**Screening of magnesium vacancies for a specified defect formation energy**

Among 10 magnesium vacancies, a crystal with a defect formation energy of 6.8 eV, within 0.3 eV, was sought by calculating the defect formation energy of one candidate after another with MACE-MPA-0 in MACE 0.3.16.

The table below lists the candidates together with their outward shift of the neighbours, taken from earlier calculations.

```
candidate	crystal structure	defect	mean outward shift of neighbours (Å)
MgO	I4/mmm	Mg vacancy, −1.2% biaxial strain in the (001) plane, cell of 31 atoms	0.096
Mg2Ti3O8	P6_3mc	Mg vacancy (4-fold site), cell of 25 atoms	0.158
MgGaInO4	R3m	Mg vacancy, cell of 27 atoms	0.153
Mg5CdO6	C2/m	Mg vacancy (site 1 of 3), cell of 23 atoms	0.128
MgSi2	R-3m	Mg vacancy, cell of 47 atoms	-0.016
MgCu2	cubic Laves	Mg vacancy, cell of 23 atoms	-0.027
MgNiH2	P4/mmm	Mg vacancy, +1% biaxial strain in the (001) plane, cell of 31 atoms	-0.108
RbMgBO3	P6_3/mmc	Mg vacancy, cell of 35 atoms	0.512
Mg4SiGeO8	P3m1	Mg vacancy (site 1 of 2), cell of 27 atoms	0.133
Mg2SeS	R3m	Mg vacancy (next to 3 S and 1 Se), cell of 31 atoms	0.024
```

The choice was guided by earlier results for magnesium vacancies, in which a larger outward shift of the neighbours usually accompanied a higher defect formation energy.

A calculation for the Mg vacancy in Mg2Ti3O8, the first candidate, yields 7.6 eV. This is too high, so a crystal with a smaller outward shift of the neighbours is taken next: the Mg vacancy in MgO, with an outward shift of the neighbours of 0.096 Å. It gives 6.9 eV. This crystal is therefore the one that was sought, and the search ended there.